At what thickness of a film with (110) faces does the band gap of HgTe (zinc blende) come to 1.204 eV, within 0.050 eV? To find out, calculations were run with LDA in FLEUR MaX-R8.1. The crystal structures were relaxed beforehand with a different method, PBE. Calculations are available only at the settings 4.7, 7.1, 9.4 and 11.8 Å.

The search begins at 11.8 Å, where the result is 0.251 eV. The result of the first run, made at an end of the range, is too low. Only settings on one side are left, and 7.1 Å comes next, giving 0.607 eV. The last step went in the right direction but not far enough, so the next run is made further on, at 4.7 Å. It gives 1.173 eV. This is close enough to the target of 1.204 eV, and the search stops.

The complete sequence of runs is shown in the table that follows, from first to last.

\begin{tabular}{lr}
\hline
thickness (Å) & band gap (eV) \\
\hline
11.8 & 0.251 \\
7.1 & 0.607 \\
4.7 & 1.173 \\
\hline
\end{tabular}